Selecting by band gap from a set of crystals of space group P2_1/m that contain oxygen

Problem: among 9 crystals of space group P2_1/m that contain oxygen, find one with a band gap within 0.1 eV of 2.6 eV. Method: r2SCAN, in the unnamed plane-wave code, calculating one candidate after another.

Before the search, we gather the mean nearest-neighbour distance of each candidate from earlier calculations into a table.

| candidate | mean nearest-neighbour distance (Å) |
|---|---|
| TaNbO5 | 1.8742 |
| Mg2CdO3 | 2.1285 |
| Sc2Si2O7 | 1.6909 |
| Zr2N2O | 2.0816 |
| La2Si2O7 | 1.7582 |
| NaHO | 1.4033 |
| SrSO3 | 1.7524 |
| Y2Si2O7 | 1.7248 |
| TaVO5 | 1.7840 |

Since earlier results for crystals of space group P2_1/m that contain oxygen show the band gap mostly falling as the mean nearest-neighbour distance rises, we choose candidates with this in mind.

We start with NaHO. The calculation gives 3.7 eV. This is too high, so we turn to a crystal with a larger mean nearest-neighbour distance: Sc2Si2O7, with 1.6909 Å. It gives 5.1 eV. The value for Sc2Si2O7 is further from the target than before. This shows that the mean nearest-neighbour distance alone does not fix the result, and the search continues. We are above the target, so we move to Zr2N2O, with a larger mean nearest-neighbour distance of 2.0816 Å. Its result is 1.4 eV. Drawing a straight line through the last two points, we expect the target near a mean nearest-neighbour distance of 1.9549 Å. The closest remaining candidate is TaNbO5, at 1.8742 Å, which yields 2.7 eV. Since this crystal meets the target, the search is finished after four runs.